The task is to find a crystal with a mean nearest-neighbour distance of 2.9080 Å, within 0.0400 Å, among 15 crystals of space group P4/nmm. Each candidate is calculated separately with CHGNet 0.3.0 in the chgnet package. The following table gives the known mean atomic mass of each candidate.

| candidate | mean atomic mass (u) |
|---|---|
| NaCuSe | 55.17 |
| BaCoSbF | 84.26 |
| TiAlN2 | 25.72 |
| GdCuSb2 | 116.08 |
| CeAsS | 82.37 |
| AgPd | 107.15 |
| Ba2TeSe | 120.31 |
| LaCoPO | 61.20 |
| LaMnSi | 73.98 |
| HfPbN2 | 103.43 |
| Pb2SeS | 131.36 |
| MoO3 | 35.99 |
| LaZnPO | 62.82 |
| CaMnSn | 71.24 |
| LaNiBN | 55.60 |

The choice is guided by a trend seen in earlier results for crystals of space group P4/nmm. In these, the mean nearest-neighbour distance is mostly larger where the mean atomic mass is higher.

The first candidate is LaNiBN. Its mean nearest-neighbour distance comes out as 1.9066 Å.

The value lies below the target. A higher mean atomic mass is called for, and Pb2SeS, at 131.36 u, gives 2.9154 Å.

This lies within the tolerance. This crystal is the one that was sought.